The task is to find, among 11 crystals that contain lithium, one whose volume per atom is 15.75 Å³ to within 0.80 Å³. Each candidate is calculated in turn with PBEsol in Quantum ESPRESSO.

The mean atomic mass of all candidates is known beforehand and is given in the table.

```
candidate    structure  mean atomic mass (u)
LiTaNbAgO6          R3                 48.47
Li2CO3            C2/c                 12.31
LiAgCl2         P4/mmm                 46.43
Na3LiTe2         Pn-3m                 55.19
LiTa2CuO6          R32                 52.84
Li2CuPb          F-43m                 71.16
LiPd         CsCl type                 56.68
Li3As       Cu3Au type                 23.94
Li3VO4          Pmn2_1                 16.97
Li3Pb            Fm-3m                 57.00
Rb3LiI4          Pm-3m                 96.37
```

Among crystals that contain lithium, a higher mean atomic mass has mostly gone with a larger volume per atom in earlier results. This tells us where to look first. We begin with Rb3LiI4, which gives 44.39 Å³. Since we are above the target, we move to a lower mean atomic mass. The candidate is Li3As (23.94 u), and it gives 14.99 Å³. This result agrees with 15.75 Å³ within the tolerance, and the search ends with this crystal after two runs.